The task is to set the pressure so that the lattice parameter c of Si5Ge (P2/m) is 9.43 Å, give or take 0.01 Å. We use PBEsol calculations in VASP. Only the following settings are possible for the runs: 0, 1, 2 and 3 GPa.

The first run is at 0 GPa. It gives 9.47 Å. It is known that pressure usually shortens the lattice parameters. The current value is too high, so the next setting was 1 GPa. This run gave 9.43 Å. This result is within the tolerance. The search took two runs in total.